The study seeks the biaxial strain in the (0001) plane at which MnTl4SnF12 (R-3m) has an in-plane stress of -0.133 GPa, within 0.030 GPa. We run PBEsol in VASP to find it. Runs are available at -1, -0.5, +0.5 and +1 % and at no other setting.

The first run, at -1 %, gives -0.300 GPa. With the value too low, the study turns to the side that the physics favours, because more stretching needs more tensile stress. It runs -0.5 % and obtains -0.145 GPa. The result lies within the tolerance, which ends the search after two runs.